The aim is to find, among 13 crystals that contain yttrium, one with a Young's modulus of 306.07 GPa within 10.00 GPa. Candidates are calculated one by one using PET-OMat-S in UPET.

Values of formation energy from earlier calculations are available for all candidates:

\begin{tabular}{lrr}
\hline
candidate & structure & formation energy (eV/atom) \\
\hline
TbYGa4 & P6/mmm & -0.6546 \\
YIn4N5 & I4/mmm & -0.1499 \\
YNbSN2 & P-6m2 & -1.3663 \\
YPdC2 & Amm2 & -0.2341 \\
Y2Sc3AlN6 & Cm & -1.6718 \\
Y2ZnP2Br2 & R3m & -1.1851 \\
YSc2N3 & Pmmm & -1.8468 \\
Y2Sc3N5 & R-3m & -1.8479 \\
YAl2GaN4 & P-42m & -1.0641 \\
YRhRu2Si2 & Cmmm & -0.7769 \\
Y3Sc4GaN8 & Pmmm & -1.5692 \\
YGaN2 & R3m & -0.8307 \\
YMgCdAu & F-43m & -0.5510 \\
\hline
\end{tabular}

Earlier results for crystals that contain yttrium show that those with a higher formation energy mostly have a lower Young's modulus, and this guides the choice of the next candidate.

First, YGaN2 is calculated, giving 87.90 GPa. As the value falls short of the target, a crystal with a lower formation energy is chosen next. This is Y2Sc3N5, at -1.8479 eV/atom, and the result is 311.78 GPa. That matches the target within the tolerance, and the search stops.